## Screening films that contain carbon for a target density of states near the Fermi level

Among 10 films that contain carbon, the one with a density of states near the Fermi level of 0.268 states/eV per atom, within 0.010 states/eV per atom, was sought by calculating one candidate after another with LDA in VASP 6.6.1. For each candidate, the mean nearest-neighbour distance is already known from previous calculations and is shown below.

| candidate | crystal structure | film | mean nearest-neighbour distance (Å) |
|---|---|---|---|
| Ta2NbCN2(010) | Amm2 | 4.6 Å | 2.0063 |
| HfC(110) | rock salt | 6.5 Å | 2.1460 |
| Ti2CN(11-20) | R-3m | 8.9 Å | 2.0335 |
| HfTi2CN2(10-10) | P-3m1 | 5.3 Å | 1.9477 |
| NbW2CN2(11-20) | P-6m2 | 5.8 Å | 2.0785 |
| Ta2VCN2(010) | Amm2 | 8.9 Å | 1.9414 |
| TaVC2(10-10) | R-3m | 4.4 Å | 2.0058 |
| HfTiC2(11-20) | R-3m | 7.8 Å | 2.1225 |
| ZrMoCN(11-20) | P3m1 | 9.0 Å | 2.0964 |
| LuNi2B2C(100) | I4/mmm | 5.1 Å | 1.7993 |

Earlier results for films that contain carbon show that those with a larger mean nearest-neighbour distance mostly have a lower density of states near the Fermi level, and this guided the choice of candidates.

The search begins with LuNi2B2C(100), which gives a density of states near the Fermi level of 0.490 states/eV per atom. Since the result lies above the target, the next candidate has a larger mean nearest-neighbour distance. It is Ta2VCN2(010), at 1.9414 Å, and it gives 0.749 states/eV per atom. Against the expected trend, the result for Ta2VCN2(010) lies further from the target, a sign that more than the mean nearest-neighbour distance matters. The search proceeds. Being too high, the result leads to HfC(110), a candidate with a larger mean nearest-neighbour distance of 2.1460 Å. Its calculation gives 0.269 states/eV per atom. That matches 0.268 states/eV per atom within the tolerance, so this crystal is the one being looked for.